For In2Te3 (R-3m), the lattice parameter c depends on the pressure. The aim is to find the setting that gives 27.7247 Å within a tolerance of 0.0200 Å, and LDA calculations in SIESTA 5.4.2 are used for this. Calculations can be carried out at the following settings only: 0, 0.5, 1 and 2 GPa.

The search is begun at 0 GPa, where 27.8996 Å is found.

It is known that pressure usually shortens the lattice parameters. With the current value too high, the setting is therefore moved to 1 GPa, and 27.6620 Å is obtained.

The target is seen to lie between the results at 0 GPa and 1 GPa, so 0.5 GPa, which lies between them, is tried next. It gives 27.7814 Å.

No setting meets the tolerance. The neighbouring settings 0.5 GPa and 1 GPa give results on either side of 27.7247 Å, and the nearer of them, from 0.5 GPa, is 27.7814 Å. Linear interpolation between the two places the target at about 0.74 GPa.